### Screening films with (110) faces by ionisation energy

Which of 10 films with (110) faces has an ionisation energy of 6.594 eV, within 0.100 eV? The ionisation energy is calculated for one candidate at a time, with PBE+D3(BJ) in VASP. All structures come from an earlier relaxation with PBE.

Each candidate has a known band gap. These values come from earlier calculations and are listed below.

| candidate | crystal structure | film | band gap (eV) |
|---|---|---|---|
| InAgSe2(110) | I-42d | 8.8 Å | 1.0 |
| CaO(110) | rock salt | 3.4 Å | 2.3 |
| Ge5Sn5H4(110) | – | 11 Å, H-capped, H at the surface | 0.3 |
| Si4SO7(110) | – | 12 Å, S at the surface | 3.1 |
| Na2ClF(110) | P4/mmm | 13.3 Å | 5.0 |
| Si4SeO7(110) | – | 12 Å, Se at the surface | 2.7 |
| CdS(110) | zinc blende | 16.5 Å | 1.4 |
| SiO2(110) | rutile | 6.0 Å | 4.1 |
| Na2HgO2(110) | I4/mmm | 9.8 Å | 1.9 |
| HgSe(110) | zinc blende | 4.4 Å | 1.1 |

A rule from earlier results applies to films with (110) faces. Those with a larger band gap mostly have a higher ionisation energy. So the band gap guides the choice. For Na2HgO2(110), the first candidate, the calculation gives 4.795 eV. This falls short. A larger band gap should help, so SiO2(110) is tried. Its band gap is 4.1 eV, its result 8.125 eV. Linear estimate: band gap near 3.1 eV. Of the remaining crystals, Si4SO7(110) is closest (3.1 eV). The calculation gives 7.110 eV. Next comes a linear estimate: a band gap of about 2.6 eV. That points to Si4SeO7(110), whose band gap is 2.7 eV. It gives 6.557 eV. It meets the tolerance. This crystal is the answer, found after four runs.